Our task is to find the strain along [010] under uniaxial stress at which WO3 (P2_1/c) has a density of 7.23 g/cm³, within 0.02 g/cm³. Calculations with PBEsol, run in VASP, will answer it. We can carry out runs at -4.5, -3, -1.5 and 0 % and at no other settings.

Our first calculation is made at -3 %. It gives 7.28 g/cm³. So far the value is too high. Physics gives a clear hint here: stretching a crystal usually lowers its density. Following that hint, we move to 0 % and obtain 7.06 g/cm³. Since -3 % and 0 % bracket the target, the next run is at -1.5 %, between the two. The result is 7.16 g/cm³. The target of 7.23 g/cm³ lies between the results for -3 % and -1.5 %, two neighbouring settings, but neither result is within the tolerance. The closer of the two is -3 %, with 7.28 g/cm³. A straight line between the two results reaches the target at about -2.4 %.